For Zn3TeS2 (I-4m2), the aim is a maximum zone-centre phonon frequency without LO shift of 298.1 cm⁻¹, within 1.0 cm⁻¹. The biaxial strain in the (001) plane is varied, and each setting is calculated with PBE in the unnamed plane-wave code. Runs can be carried out at -4.5, -3, -1.5 and 0 %, and at no other setting.

The initial run is made at 0 % and gives 290.2 cm⁻¹. The opening run, at an outermost setting, returned a value below the target. All remaining candidates lie on one side of it. The search continues with -1.5 %, which gives 298.1 cm⁻¹. This meets the target of 298.1 cm⁻¹ within the tolerance. Two runs were needed in total.